This entry seeks, among 12 crystals that contain bromine, one with a minimum direct gap of 4.893 eV, within 0.200 eV. The minimum direct gap is calculated for one candidate at a time with r2SCAN in the unnamed plane-wave code.

From earlier calculations, the formation energy of every candidate is already known:

```
candidate             formation energy (eV/atom)
Cs2AlCuBr6 (Fm-3m)                         −1.48
Cs2Ca2Br3Cl3 (Pmm2)                        −2.49
Na3CuBr4 (P-43m)                           −1.43
CuAgBr2 (P3m1)                             −0.46
Cs2Ba2Br3Cl3 (Pmm2)                        −2.48
Rb2SiI5Br (I4mm)                           −1.12
RbBrO3 (R3m)                               −0.72
Cs2Pb2I3Br3 (Pmmm)                         −1.44
CsNaPdI2Br4 (I-4m2)                        −1.09
LiBr (rock salt)                           −1.83
NbGaBr6 (R-3)                              −1.02
Cs2Pb2IBr2Cl3 (Pmm2)                       −1.62
```

Earlier results for crystals that contain bromine show that those with a higher formation energy mostly have a smaller minimum direct gap. This guides the choice among the candidates.

A first calculation, for NbGaBr6, yields 0.932 eV.

With the result too low, Cs2Ba2Br3Cl3 is chosen for its lower formation energy of −2.48 eV/atom. It returns 4.847 eV.

That value meets the target of 4.893 eV, so this crystal is the one looked for.